# Choosing the biaxial strain in the (100) plane for a target mean nearest-neighbour distance in CrF2 (P2_1/c)

This section looks for the biaxial strain in the (100) plane that brings the mean nearest-neighbour distance of CrF2 (P2_1/c) to 1.978 Å within 0.001 Å. Each run is a PBE+D3(BJ) calculation in the unnamed plane-wave code. The settings we are able to run are -1.2, 0, +1.2 and +2.4 %, and no others.

The first setting is +1.2 %, which gives 1.984 Å. A value that is too high has to be corrected, and because stretching a crystal usually moves its atoms apart, the correction means going to -1.2 %. That run gives 1.974 Å.

Fitting a straight line to the last two points gives about -0.2 %. The closest setting we can use is 0 %, with a result of 1.978 Å. This is within the tolerance of the target, so the search stops here.